**A screen of crystals of space group Pm that contain phosphorus for a chosen density**

Among 14 crystals of space group Pm that contain phosphorus, we look for a density of 4.351 g/cm³ within 0.080 g/cm³. Candidates are run one after another with PBE+D3(BJ) in VASP. Below, every candidate appears with its known mean atomic mass.

```
candidate	mean atomic mass (u)
TiSnP2I2	80
Al4Ga2Sb3As2P	66
ZrHfP2Cl2	67
HfSnP2I2	102
ScNbP2I2	76
HfSnP2Br2	86
VInP2I2	80
VInP2Br2	65
ScNbP2Br2	60
ScNbP2Cl2	45
NbInP2Br2	72
Al4Ga2Sb3P3	59
AlInB6P4N4	24
Ti2AsPCl2	45
```

The choice is guided by earlier results for crystals of space group Pm that contain phosphorus: where the mean atomic mass is higher, the density is mostly higher as well.

1. The first candidate is ScNbP2I2, with a density of 4.689 g/cm³.
2. Too high. Moving to a lower mean atomic mass, we try ZrHfP2Cl2 (67 u) and get 4.893 g/cm³.
3. The rule of thumb fails for ZrHfP2Cl2, whose result moved away from the target. Mean atomic mass is not everything, so we keep going. With the result too high, we turn to Al4Ga2Sb3P3, which has a lower mean atomic mass (59 u). Result: 4.011 g/cm³.
4. The linear estimate from the last two results is a mean atomic mass of about 62 u. ScNbP2Br2, with 60 u, is nearest among those left and gives 4.383 g/cm³.

With this result, the crystal that was looked for is found after four runs.